We look for a substitution energy of 0.617 eV, within 0.080 eV, among 12 point defects in crystals that contain tellurium. Each candidate gets its own PBEsol calculation in GPAW 26.7.0.

Earlier calculations give the distance to the site's neighbours for each candidate. The values are listed below.

| candidate | crystal structure | defect | mean distance to neighbours (Å) |
|---|---|---|---|
| InBi2SbTe6 | – | P-doped, sheet, cell of 20 atoms | 2.62 |
| Mn3TeSe2 | P-3m1 | Bi-doped, cell of 36 atoms | 2.87 |
| ZnCdTeSe | R3m | Ga-doped, cell of 28 atoms | 2.67 |
| Zn4HgTe5 | I-4 | Cd-doped, cell of 40 atoms | 2.79 |
| Cu3TeS3Cl | R3m | Se-doped, cell of 32 atoms | 2.37 |
| GeBiSbTe4 | – | Si-doped, sheet, cell of 28 atoms | 2.90 |
| SnPb3Te4 | R3m | Li-doped, cell of 32 atoms | 3.18 |
| SnTe2 | Pa-3 | Br-doped, cell of 24 atoms | 3.12 |
| Hg4Te3S | P-43m | As-doped, cell of 32 atoms | 2.57 |
| Al7Te10 | R32 | Si-doped, cell of 34 atoms | 2.66 |
| TeSe5 | C2 | P-doped, +1.5% biaxial strain in the (010) plane, cell of 36 atoms | 2.39 |
| GeSb2Te3Se | – | Bi-doped, sheet, cell of 28 atoms | 2.81 |

Earlier results for point defects in crystals that contain tellurium show that a larger distance to the site's neighbours mostly goes with a lower substitution energy. This guides the choice among these candidates.

For the first candidate, Bi-doped GeSb2Te3Se, the substitution energy is 1.014 eV. This is too high. The next candidate should have a larger distance to the site's neighbours. Si-doped GeBiSbTe4, at 2.90 Å, gives 0.636 eV. The result matches the target within the tolerance. The search ends with this crystal after two runs.